To find the pressure at which TaGeSnC (P3m1) had a lattice parameter c of 15.4349 Å, within 0.0200 Å, a series of PBEsol calculations was run in VASP 6.6.1. Runs could be performed only at 0, 3, 6 and 12 GPa.

The first value obtained, at 0 GPa, was 15.8925 Å. The value so far was too high. Since pressure usually shortens the lattice parameters, the next run used 6 GPa, which gave 15.6223 Å. A straight line through the last two runs reached the target at about 10.2 GPa. The nearest available setting was 12 GPa, which gave 15.4409 Å. This met the target within the tolerance, which concluded the search.